The aim here is to find the biaxial strain in its plane at which PbSe (single layer) has a mean nearest-neighbour distance of 2.8137 Å, give or take 0.0020 Å, using calculations with PBEsol in VASP. Any answer has to come from a short list, since runs are available at -2, -1, 0, +1 and +2 % and nowhere in between.

At 0 %, the starting point, the result is 2.7934 Å. This is below the target, but one run alone cannot say in which direction to move. A second run at -2 % gives 2.8125 Å. That lies within the tolerance, and no further runs are needed.